At which strain along [100] under uniaxial stress does the band gap of V2MoO8 (Cmm2) come to 1.417 eV, within 0.006 eV? This is determined below with TASK in VASP. Prior to these calculations, the structures were relaxed with r2SCAN. The settings considered here are restricted to -1.5, -0.75, 0, +0.75 and +1.5 %.

The search is begun at 0 %, where 1.445 eV is found.
The value is too high. To determine which way the setting should be changed, a further run is performed at +0.75 %, which gives 1.415 eV.
The target is thus reached within the tolerance, and the search was completed after two runs.